### Searching films that contain aluminium for a given ionisation energy

Among 9 films that contain aluminium, one with an ionisation energy of 3.6 eV is sought, within 0.1 eV. The ionisation energy comes from revTPSS runs in VASP, one candidate after the other. All geometries come from an earlier relaxation with PBEsol. Below is the band gap for each candidate, as found in earlier calculations.

```json
[
  {"candidate": "TaAlO4(100)", "crystal structure": "C2/m", "film": "11.6 Å", "band gap (eV)": 4.059},
  {"candidate": "LiAlO2(001)", "crystal structure": "P4_12_12", "film": "6.3 Å", "band gap (eV)": 4.048},
  {"candidate": "AlGa2SbAs2(100)", "crystal structure": "Imm2", "film": "4.1 Å", "band gap (eV)": 1.131},
  {"candidate": "Al3SbAs2(010)", "crystal structure": "Imm2", "film": "12.4 Å", "band gap (eV)": 0.537},
  {"candidate": "Al2InAs2P(100)", "crystal structure": "I-4m2", "film": "8.1 Å", "band gap (eV)": 0.991},
  {"candidate": "AlGaInAs3(11-20)", "crystal structure": "P3m1", "film": "6.2 Å", "band gap (eV)": 0.326},
  {"candidate": "InAlN2(110)", "crystal structure": "P4/mmm", "film": "6.6 Å", "band gap (eV)": 0.276},
  {"candidate": "Al2AsP(11-20)", "crystal structure": "R3m", "film": "5.9 Å", "band gap (eV)": 0.338},
  {"candidate": "AlIn2N3(010)", "crystal structure": "Imm2", "film": "20.3 Å", "band gap (eV)": 0.539}
]
```

In earlier results for films that contain aluminium, band gap and ionisation energy mostly rise together. A candidate with a larger band gap is therefore expected to have a higher ionisation energy.

AlGa2SbAs2(100) comes first. Its ionisation energy is 5.0 eV.

That is too high, so the next candidate has a smaller band gap: InAlN2(110), at 0.276 eV. It gives 3.6 eV.

This crystal meets the target of 3.6 eV, and the search ends after two runs.